This section searches for the biaxial strain in the (001) plane that gives NbW6 (C2/m) a mean nearest-neighbour distance of 2.7241 Å, with a tolerance of 0.0020 Å. All runs use PET-OMAD-S, as implemented in UPET 0.3.1. The available settings are limited to 0, +1, +2 and +3 %.

A first calculation at +1 % gives 2.7196 Å. This is too low, and one run does not show in which direction to go, so a second run is made at +2 %. It gives 2.6979 Å. This step was in the wrong direction. Going to 0 %, on the opposite side, gives 2.7242 Å. With this result inside the tolerance, the search is complete after three runs. Exactly 2.7241 Å would require about +0.02 %, as interpolation between the runs shows.

Each run described above appears in the table below, in the order in which it was made.

| strain (%) | mean nearest-neighbour distance (Å) |
|---|---|
| 1 | 2.7196 |
| 2 | 2.6979 |
| 0 | 2.7242 |